# Tuning the volume per atom of ZrTi3O8 (P-4m2) by biaxial strain in the (110) plane

This page records a search for the biaxial strain in the (110) plane that brings the volume per atom of ZrTi3O8 (P-4m2) to 11.885 Å³ (tolerance 0.020 Å³), using r2SCAN as implemented in GPAW 26.7.0. Runs can be carried out at -3.6, -2.4, -1.2 and 0 % and at no other settings.

At 0 %, the initial calculation yields 12.143 Å³. The result up to this point is too high. Given that stretching a crystal usually gives it more volume, the setting −2.4 % is taken next, and it gives 11.881 Å³. As this lies within the tolerance around the target value, 11.885 Å³, the search stops here after two runs. If the results are interpolated, the exact value of 11.885 Å³ is expected at about −2.36 %.